### Finding the biaxial strain in the (0001) plane that gives MgGeN2 (P3m1) the wanted band gap

Here we search for the biaxial strain in the (0001) plane at which the band gap of MgGeN2 (P3m1) equals 0.17 eV to within 0.01 eV, using PBE in FLEUR MaX-R8.1. The crystal structures used here had been relaxed beforehand with PBEsol. The workflow supports runs at -0.5, 0, +0.5 and +1 % and at no other settings.

The starting point is 0 %, with a result of 0.27 eV. The value is too high. With a single run we cannot yet tell the direction, so the next run is at +1 %, which gives 0.17 eV. This meets the target of 0.17 eV within the tolerance, so no further runs are needed.